Goal: find which of 15 crystals of two elements has a minimum direct gap of 0.84 eV, within 0.20 eV. Candidates are calculated one at a time with HSE06@PBE in GPAW. Structures come from an earlier relaxation with rev-vdW-DF2. Known mean atomic masses of the candidates:

```
candidate    structure  mean atomic mass (u)
ZrS2         CdI2 type                    52
HCl             Cmc2_1                    18
GaN           P6_3/mmc                    42
MgCl2        CdI2 type                    32
Sn2O3             Cmcm                    57
LiCl            I4/mmm                    21
HgBr2         P4_2/nmc                   120
SiC                R3m                    20
GeSe2            I-42d                    77
WSe2               R3m                   114
PbSe         rock salt                   143
BAs              P-6m2                    43
BAs               P3m1                    43
GaTe             P-6m2                    99
SiC        zinc blende                    20
```

Earlier results show that for crystals of two elements the mean atomic mass and the minimum direct gap mostly move in opposite directions: a higher mean atomic mass, a smaller minimum direct gap. The choice follows this rule.

The first candidate is WSe2, with a minimum direct gap of 2.11 eV.

Above target. The next candidate, PbSe, has a higher mean atomic mass of 143 u and gives 0.70 eV.

That matches the target of 0.84 eV, so this crystal is the one sought. The search ends after two runs.